Locating a target minimum optical phonon frequency among crystals that contain scandium

Which of 10 crystals that contain scandium has a minimum optical phonon frequency of 58.1 cm⁻¹, within 6.0 cm⁻¹, is determined with PBEsol in the unnamed plane-wave code, the minimum optical phonon frequency being calculated for one candidate at a time.

The bulk modulus of each candidate is known from earlier calculations and is listed below.

```
candidate,bulk modulus (GPa)
ScInO3 (R3c),175.5
YSc4N5 (C2/m),199.6
Ba3Sc2O6 (I4/mmm),103.1
ScAl3O6 (R-3),187.0
Sc4AlN5 (C2/m),217.4
Sc5AlN6 (P-6m2),174.2
LaSc2S4Br (P4/mmm),57.2
ScTaO4 (Pnc2),181.1
Sc2GaIn2N5 (Cm),196.2
ScCuTe2 (I-42d),52.2
```

The choice is guided by earlier results for crystals that contain scandium, in which those with a higher bulk modulus mostly have a higher minimum optical phonon frequency.

1. The first candidate is ScTaO4, for which a minimum optical phonon frequency of 132.9 cm⁻¹ is obtained.
2. This is too high, so a crystal with a lower bulk modulus is taken next: LaSc2S4Br, with 57.2 GPa. It gives 18.6 cm⁻¹.
3. Linear estimation from the last two results gives a bulk modulus of about 100.0 GPa. The nearest remaining candidate, Ba3Sc2O6 (103.1 GPa), is calculated and gives 67.6 cm⁻¹.

The search was stopped after three runs. A bulk modulus between 57.2 GPa and 103.1 GPa is indicated for the wanted crystal, but none of the remaining candidates lies in that interval. The nearest value, 67.6 cm⁻¹, was found for Ba3Sc2O6.